For AlGaIn2As4 (Pm), we seek the biaxial strain in the (001) plane that brings the density to 4.85 g/cm³, allowing a deviation of 0.01 g/cm³. The values come from GPAW 26.7.0 calculations with PBE. Calculations are available at -1, 0, +1 and +2 % and at no other settings.

We begin at 0 %, where the calculation yields 4.90 g/cm³. It is known that stretching a crystal usually lowers its density. Given a value that is too high, the search turns to +2 %, where the result is 4.77 g/cm³.

A linear estimate from the last two results puts the target near +0.8 %. The closest setting that can be used is +1 %, where the result is 4.83 g/cm³. For the target of 4.85 g/cm³, the search ends without a match. The adjacent settings 0 % and +1 % fall on either side of it, neither within the tolerance. Closest is +1 %, at 4.83 g/cm³, and a straight line between the two results meets the target near +0.7 %.